We look for the strain along [010] under uniaxial stress at which BaTiO3 (Amm2) has a mean nearest-neighbour distance of 2.0498 Å (to within 0.0009 Å), using SevenNet-0 in SevenNet 0.13.0. Runs can be performed at 0, +1, +2 and +3 %, but not at any intermediate setting.

The first calculation, at 0 %, yields 2.0679 Å. The first run used an end setting of the range and gave a value that is too high, so only settings on one side remain. We therefore continue with +1 %, which gives 2.0619 Å. The last two runs suggest, on a straight line, a setting of about +3.0 %. We use +3 % and get 2.0504 Å. The result falls within the tolerance, and no further runs are needed.